Using VASP 6.6.1 and PBE, the density of 9 crystals that contain carbon is calculated one candidate at a time until a value of 7.52 g/cm³ within 0.20 g/cm³ is found. For every candidate, the mean atomic mass is available in advance, as listed here.

```
candidate          mean atomic mass (u)
Li4SiC2 (R-3m)                       11
ZrMo2C2 (P4/mmm)                     61
RuC2 (I4/mmm)                        42
HfC5 (P-6m2)                         40
TiC (zinc blende)                    30
PtC (CsCl type)                     104
Sb2As2C (P-6m2)                      81
B3C (P6_3/mcm)                       11
Si4C (F-43m)                         25
```

A trend is known from earlier results for crystals that contain carbon: a higher mean atomic mass mostly goes with a higher density. It is applied here to guide the choice. A value of 8.40 g/cm³ is calculated for the first candidate, ZrMo2C2. With the result too high, RuC2 is calculated next, as its mean atomic mass of 42 u is lower. The value obtained is 8.13 g/cm³. As the last value lies above the target, HfC5, with a lower mean atomic mass of 40 u, follows. It yields 7.50 g/cm³. This crystal is therefore the one sought, and the search ends after three runs.